Searching crystals of space group R3m that contain antimony for a given density

Using PBE calculations in VASP, one crystal at a time, we look among 12 crystals of space group R3m that contain antimony for a density of 7.6 g/cm³, within 0.2 g/cm³. The mean atomic mass is already known for every candidate and is listed in the table below.

```
candidate	mean atomic mass (u)
LuYBiSb	149
CdRuSbP	92
Al4SbAsP2	46
In7Au4Sb	143
Mn2CoAgSb2	87
Al4InSb4As	78
ScAlSb2	79
Al3GaSbAs3	62
Nb2MnCoSb2	91
In5Sb4As	114
InAu2BiSb2	160
AgSbTe2	121
```

To guide the choice, we use what earlier results for crystals of space group R3m that contain antimony show, namely that a higher mean atomic mass usually comes with a higher density. We start with Nb2MnCoSb2, for which the calculation gives 8.4 g/cm³. The value lies above the target, so the next candidate should have a lower mean atomic mass. We take Al4InSb4As, with 78 u, and obtain 4.3 g/cm³. A straight line through the last two results puts the target at a mean atomic mass of about 88 u. Of the candidates left, Mn2CoAgSb2 comes nearest with 87 u, and it gives 7.5 g/cm³. With this result the search ends, since the crystal matches the target of 7.6 g/cm³.